Which of 11 crystals that contain lithium has a formation energy of −1.6406 eV/atom, within 0.0600 eV/atom? You calculate the formation energy for one candidate at a time with PBEsol in VASP.

Previous calculations supply the mean nearest-neighbour distance of all candidates, listed below.

| candidate | structure | mean nearest-neighbour distance (Å) |
|---|---|---|
| LiGaPdCl6 | P-31c | 2.3995 |
| Li2AuAsS4 | P-42m | 2.2908 |
| LiLaSnP2 | Pmmm | 2.6601 |
| NaLi7O4 | Cm | 1.9522 |
| LiInSnO4 | Pmc2_1 | 2.0567 |
| LiTa2CuO6 | R3 | 1.9598 |
| SrLi2 | cubic Laves | 3.3981 |
| Cs2LiBiCl6 | Fm-3m | 2.7984 |
| Li2GaPTe | P4/mmm | 2.5485 |
| Na2Li2TeSe | R3m | 2.8155 |
| Li4ZnAg2Ge | R3m | 2.6430 |

Among crystals that contain lithium, those with a larger mean nearest-neighbour distance mostly have a higher formation energy in earlier results, and this guides our choice.

LiGaPdCl6 comes first, with a formation energy of −0.9621 eV/atom.

That is too high, so the next candidate has a smaller mean nearest-neighbour distance: LiInSnO4, with 2.0567 Å. It gives −1.6655 eV/atom.

LiInSnO4 meets the target with −1.6655 eV/atom, after two runs.